# Screening crystals of three elements for a crystal with a given volume per atom

Target: a volume per atom of 24.068 Å³, with a tolerance of 0.900 Å³. Candidates: 10 crystals of three elements. Each is calculated in turn with PET-OMat-S+D3(BJ) in UPET. Here are the candidates with their known mean atomic masses:

| candidate | structure | mean atomic mass (u) |
|---|---|---|
| MgSiO3 | C2/m | 20 |
| BaTiO3 | R3m | 47 |
| K3SbSe4 | R3c | 69 |
| Cu2HgI4 | P-42m | 119 |
| NiRuGe2 | Pmn2_1 | 76 |
| In2TeSe | P-6m2 | 109 |
| Mg2PI | R3m | 52 |
| Bi4SeS5 | P2_1/m | 108 |
| BiSbSe3 | C2/m | 114 |
| Zr2TiO6 | Immm | 36 |

Among crystals of three elements, a higher mean atomic mass has mostly gone with a larger volume per atom in earlier results, and this guides which candidate we try.

The first candidate is Zr2TiO6, with a volume per atom of 10.420 Å³. That's too low, so next is a crystal with a higher mean atomic mass: NiRuGe2, at 76 u. It gives 14.011 Å³. Because the result is too low, BiSbSe3 is calculated next. Its mean atomic mass of 114 u is higher, and it yields 27.404 Å³. From the last two results, a linear estimate places the target at a mean atomic mass of about 105 u. Among the candidates left, Bi4SeS5 with 108 u is nearest. It gives 24.672 Å³. The result is close enough to 24.068 Å³, so we have found the crystal we were after.